For HgAs2O6 (P-31m), the biaxial strain in the (0001) plane that gives a density of 6.64 g/cm³ within 0.01 g/cm³ is determined with PBE, using Quantum ESPRESSO 7.5. No settings other than 0, +0.75, +1.5 and +2.25 % can be used for runs.

The search is started at 0 %, where 6.75 g/cm³ is obtained.

The value obtained so far is too high. Since stretching a crystal usually lowers its density, +0.75 % was run next, and 6.70 g/cm³ was obtained.

The last two runs, joined by a straight line, point to about +1.65 %. The nearest setting that can be used is +1.5 %, where 6.64 g/cm³ is found.

The result is close enough to 6.64 g/cm³, so the search is ended. In total, three runs were made.